## Crystals of space group Pmm2 that contain molybdenum screened for a given density of states near the Fermi level

We searched 12 crystals of space group Pmm2 that contain molybdenum for one with a density of states near the Fermi level of 0.938 states/eV per atom, within 0.040 states/eV per atom, calculating the density of states near the Fermi level of each candidate in turn with LDA in FLEUR. The calculations started from crystal structures that had been relaxed with r2SCAN. The following table lists the mean atomic mass, already known for each candidate.

| candidate | mean atomic mass (u) |
|---|---|
| Co3IrMo4 | 94.1 |
| VMoN2 | 43.7 |
| ZrHfMo2N4 | 64.7 |
| PtIrWMo | 166.8 |
| NiRuWMo | 109.9 |
| Ti2Nb3Mo3 | 82.8 |
| TiMoN2 | 43.0 |
| TaMoN2 | 76.2 |
| TaMoCN | 75.7 |
| TiTaMo2Si4 | 66.6 |
| TiMo | 71.9 |
| WMoN2 | 77.0 |

For crystals of space group Pmm2 that contain molybdenum, earlier results had shown that the mean atomic mass and the density of states near the Fermi level mostly rose together, with a higher mean atomic mass giving a higher density of states near the Fermi level. We relied on this when choosing.

1. The calculation for the first candidate, WMoN2, gave 0.519 states/eV per atom.
2. With the result too low, we chose NiRuWMo, whose mean atomic mass of 109.9 u was higher. Its calculation gave 0.961 states/eV per atom.

With this result close enough to 0.938 states/eV per atom, the search among the crystals was complete.